## Adjusting shear strain between [1-100] and [0001] to reach a set mean nearest-neighbour distance for HfMo3N4 (P-3m1)

Runs with PET-MAD-S 1.6 in UPET are used to locate the shear strain between [1-100] and [0001] at which the mean nearest-neighbour distance of HfMo3N4 (P-3m1) equals 2.1583 Å, within 0.0030 Å. Available settings for the runs: 0, +2.25, +4.5 and +6.75 %. No other values can be run.

Run 1, at 0 %, gives 2.1954 Å. The starting setting was the end of the available range, and its value was too high. The search can move in one direction only. Next: +4.5 %, giving 2.1597 Å. That meets the target 2.1583 Å within tolerance. Search stopped after two runs.